## Selecting one of the crystals that contain molybdenum by its maximum zone-centre phonon frequency without LO shift

The question is which of 10 crystals that contain molybdenum has a maximum zone-centre phonon frequency without LO shift of 269.0 cm⁻¹, within 8.0 cm⁻¹. I calculate the maximum zone-centre phonon frequency without LO shift with HSE06 in the unnamed plane-wave code, one candidate at a time.

The mean atomic mass is already known for every candidate and is listed below.

| candidate | structure | mean atomic mass (u) |
|---|---|---|
| Nb5Mo3 | P4/mmm | 94.05 |
| Ti2NiMo | P4/mmm | 62.59 |
| RuMo | Pmma | 98.51 |
| NbMoSi | P-62m | 72.31 |
| Ti2GaMo | P4/mmm | 65.35 |
| MoP | P6_3/mmc | 63.46 |
| NbMo3 | Fm-3m | 95.19 |
| WMoSe6 | P4/n | 94.20 |
| CoMo | Pmma | 77.44 |
| NbMoSi4 | C2/m | 50.20 |

Earlier results for crystals that contain molybdenum show that those with a higher mean atomic mass mostly have a lower maximum zone-centre phonon frequency without LO shift. This relation guides the choice among the candidates.

1. I began with MoP. Its maximum zone-centre phonon frequency without LO shift comes out as 465.9 cm⁻¹.
2. That is too high, so the next candidate should have a higher mean atomic mass. I chose RuMo, whose mean atomic mass is 98.51 u. It gives 206.1 cm⁻¹.
3. A linear estimate from the last two results points to a mean atomic mass near 90.02 u. The closest remaining crystal is Nb5Mo3, at 94.05 u, which gives 259.5 cm⁻¹.
4. The value lies below the target, which points to a lower mean atomic mass. The next candidate is CoMo, with 77.44 u, and it yields 263.9 cm⁻¹.

The result meets the target value 269.0 cm⁻¹, so this is the crystal I was looking for.